Setting the Young's modulus of TaN (WC type) by varying the share of Ta replaced by V

For TaN (WC type), the share of Ta replaced by V giving a Young's modulus of 532.70 GPa (within 4.00 GPa) is determined by a series of PET-MAD-S 1.6 runs in UPET. Calculations are available for 0, 33.3, 66.7 and 100 % only.

The first calculation, at 100 %, results in 602.81 GPa. The first run was made at the extreme setting and gave a value that is too high, so only settings on one side remain. The next run, at 33.3 %, gives 533.77 GPa. This is within the tolerance, and the search is ended.